This search looks for the share of Sb replaced by As that gives AlGa2In2Sb5 (Cm) a Young's modulus of 66.6 GPa, within 0.2 GPa. All runs use MACE-MPA-0 in MACE. The choice is limited to 0, 40, 60, 80 and 100 %. Runs at other settings are not possible.

The first run is at 80 %. It gives 66.1 GPa. The value lies below the target. A second run at 40 % should show the direction. It gives 59.0 GPa.

The value moved away from the target. 100 %, on the other side, gives 67.3 GPa. No setting reaches the target of 66.6 GPa. The neighbouring settings 80 % and 100 % give results on either side of it. Neither result is within the tolerance. The closer one is 80 %, with 66.1 GPa. A straight line between the two results reaches the target at about 88 %.

Below is the full list of runs, kept in the order they were made.

\begin{tabular}{lr}
\hline
share replaced (\%) & Young's modulus (GPa) \\
\hline
80 & 66.1 \\
40 & 59.0 \\
100 & 67.3 \\
\hline
\end{tabular}